## Finding the pressure that gives H4CN2O (Pnma) a chosen lattice parameter c

For H4CN2O (Pnma), the lattice parameter c depends on the pressure. The search seeks a lattice parameter c of 4.6644 Å, within 0.0080 Å. The calculations use the unnamed code with rVV10. Runs can be made at 0, 2, 4 and 6 GPa only.

A first calculation at 0 GPa yields 4.7349 Å. So far the value was too high. The search moved to 4 GPa because pressure usually shortens the lattice parameters. This run gave 4.6062 Å. By a linear estimate, the target lies at about 2.2 GPa. The run is made at 2 GPa, the nearest possible setting. It yields 4.6631 Å. The value is within the tolerance of the target, so the search stopped.